At which thickness of a film with (11-20) faces does the band gap of Mg3HgSeS3 (P3m1) come to 1.84 eV, within 0.04 eV? Calculations with PBE in VASP are used to answer this. Calculations are available only at the following settings: 4.1, 6.2, 8.3 and 10.3 Å.

The search begins at 4.1 Å, which gives 2.60 eV. With the first value too high at an end of the available range, all remaining settings lie on one side of it. Next comes 8.3 Å, at which the result is 2.03 eV. The change was in the right direction but too small. Going on to 10.3 Å gives 1.84 eV. This is within the tolerance, and the search ends after three runs.